The search covers 14 sheets that contain selenium, and ends when a candidate with an electron affinity of 3.96 eV, within 0.07 eV, is found. Each r2SCAN calculation is done in VASP. All structures used here had previously been relaxed with r2SCAN+D3(BJ). The band gap of each candidate, known from earlier calculations, is listed below.

| candidate | form | band gap (eV) |
|---|---|---|
| GaIn2Se3 | 2 layers | 1.632 |
| WMoSe4 | 2 layers | 1.378 |
| ZrHf4Se10 | 2 layers | 0.867 |
| GaSe | 2 layers | 1.721 |
| Bi2TeSe2 | turned 180°, Se over Se | 1.297 |
| In4Se3S | 2 layers | 1.604 |
| AlSe | single layer | 1.942 |
| Ga4TeSe3 | 2 layers | 1.703 |
| HfTiSe2S2 | single layer | 0.193 |
| Sb4Te5Se | 2 layers | 0.526 |
| Hf3SeS5 | single layer | 1.522 |
| Ga2SeS | single layer | 2.702 |
| Sn3Se4S2 | single layer | 1.243 |
| InSe | 4 layers | 1.669 |

In earlier results for sheets that contain selenium, those with a larger band gap have mostly had a smaller electron affinity. This trend, which holds for sheets that contain selenium, is used to guide the choice.

The first candidate is In4Se3S, with an electron affinity of 4.38 eV.

This is too high, so a crystal with a larger band gap is tried next: GaSe, whose band gap is 1.721 eV. It gives 3.62 eV.

Since this lies below the target, the next candidate is GaIn2Se3, with a smaller band gap of 1.632 eV. It gives 4.20 eV.

Since this lies above the target, the next candidate is Ga4TeSe3, with a larger band gap of 1.703 eV. It gives 3.70 eV.

The result falls short of the target, so a crystal with a smaller band gap is needed. InSe, with 1.669 eV, gives 3.99 eV.

That matches the target of 3.96 eV, and the search stops after five runs.